Protocol: finding a chosen band gap within a set of crystals that contain nitrogen

Out of 15 crystals that contain nitrogen we seek one whose band gap is 7.3 eV to within 0.1 eV, computing the band gap for one candidate at a time with PBE0@PBE in GPAW. The structures used here had been relaxed beforehand with a different method, PBE.

As a guide, the mean atomic mass of each candidate, already known, is listed in the following table.

| candidate | mean atomic mass (u) |
|---|---|
| Zr3Si3N8 (Pm) | 33.6 |
| MgGeN2 (R-3m) | 31.2 |
| YAl3N4 (Cmmm) | 28.2 |
| Hf3Si3N8 (Pm) | 52.3 |
| AlBN2 (R3m) | 16.5 |
| Hf3Ge3N8 (R3) | 61.8 |
| Lu2ZrS2N2 (P-6m2) | 76.2 |
| BN (wurtzite) | 12.4 |
| SiGeN2O (Cm) | 28.9 |
| Si2Ge3SnN8 (Pm) | 36.1 |
| SiGe3Sn2N8 (C2) | 42.5 |
| Y4AlInN6 (Pmmm) | 48.5 |
| Y2InN3 (C2/c) | 55.8 |
| ZrSi4GeN8 (Pm) | 27.7 |
| YAl2InN4 (Pm) | 39.2 |

For crystals that contain nitrogen, earlier results suggest that the mean atomic mass and the band gap mostly move in opposite directions. Candidates with a higher mean atomic mass are therefore expected to have a smaller band gap. We start with Y2InN3. Its band gap comes out as 2.8 eV. The value is too low, so the search turns to a lower mean atomic mass: BN, at 12.4 u, gives 7.3 eV. The deviation is within the tolerance. The crystal sought has therefore been found after two runs.